Among 8 crystals of space group Pmma, we look for one whose mean nearest-neighbour distance lies within 0.030 Å of 2.087 Å. The calculations use the unnamed code at the PBEsol level, one candidate at a time.

For all candidates, the mean atomic mass is available in advance:

| candidate | mean atomic mass (u) |
|---|---|
| ZrTiO4 | 33.8 |
| CuAu | 130.3 |
| Mn3Ni2Pt | 79.5 |
| ZnAu | 131.2 |
| Fe3Ni2Pt | 80.0 |
| Zr2TiSnO8 | 39.8 |
| AgAu | 152.4 |
| Ni2PtRu3 | 102.6 |

In earlier results for crystals of space group Pmma, crystals whose mean atomic mass is higher mostly have a mean nearest-neighbour distance that is larger as well. This trend steers the search.

1. The calculation for Mn3Ni2Pt, the first candidate, yields a mean nearest-neighbour distance of 2.508 Å.
2. Too high. The next choice is ZrTiO4, whose mean atomic mass of 33.8 u is lower, and it yields 2.005 Å.
3. Drawing a straight line through the two most recent results points to a mean atomic mass near 41.3 u. We therefore try Zr2TiSnO8 (39.8 u) and obtain 2.030 Å.

The search ends here without a match. On the basis of the results so far and the rule guiding the search, the wanted crystal should have a mean atomic mass between 39.8 u and 79.5 u, but none of the candidates not yet calculated falls in that range. The closest result was that of Zr2TiSnO8, at 2.030 Å.